**The maximum zone-centre phonon frequency without LO shift of crystals that contain silicon and selection of a candidate with the target value**

A crystal with a maximum zone-centre phonon frequency without LO shift of 1149.1 cm⁻¹, within 10.0 cm⁻¹, was searched for among 13 crystals that contain silicon. To this end, the maximum zone-centre phonon frequency without LO shift was computed with SevenNet 0.13.0, using SevenNet-l3i5, for one candidate at a time. For each candidate, the mean atomic mass is already known and is given in the table below.

```
candidate     structure  mean atomic mass (u)
ZrHfSi2          P4/mmm                  81.5
Si3GeO8              C2                  23.7
Ti2SiN              R3m                  34.5
Co2Pt2Si3Ge          Pm                  83.1
ZrHfSiC             R3m                  77.5
Zn2FeSi         Heusler                  53.7
Ru4Si3Ge             Pm                  70.1
PdPtSi2          P2_1/m                  89.4
CoPdSi2          Pmc2_1                  55.4
Ba3MgSi8           Cmmm                  55.1
Nb3Si        Cu3Au type                  76.7
Co2Ni3Si10         R-3m                  38.3
VCoNiSi6           I4mm                  37.5
```

Earlier results for crystals that contain silicon show that those with a higher mean atomic mass mostly have a lower maximum zone-centre phonon frequency without LO shift. This trend was used to guide the choice of candidates.

The search was started with VCoNiSi6, giving 435.7 cm⁻¹. Since the value fell short of the target, Si3GeO8, with a lower mean atomic mass of 23.7 u, was calculated next, yielding 1152.5 cm⁻¹. This crystal matches the target of 1149.1 cm⁻¹ within the tolerance and was accordingly taken as the result of the search.